### Determination of the share of Sb replaced by P at which InSb (I-4m2) attains a target lattice parameter a

For InSb (I-4m2), the share of Sb replaced by P giving a lattice parameter a of 4.73 Å, with a tolerance of 0.03 Å, was searched for. The calculations were carried out at the PBE level using the unnamed code. No runs can be carried out except at 0, 33.3, 66.7 and 100 %.

A first calculation was made at 33.3 %, yielding 4.56 Å. The first value lies below the target. To establish which way to proceed, a second run was carried out at 66.7 %. The result was 4.40 Å. Since the change moved the result away from the target, the setting was taken to the other side, to 0 %. It yielded 4.74 Å. The tolerance is met, and the search is concluded with three runs in total. The setting at which exactly 4.73 Å would be obtained is estimated by interpolation at about 1.8 %.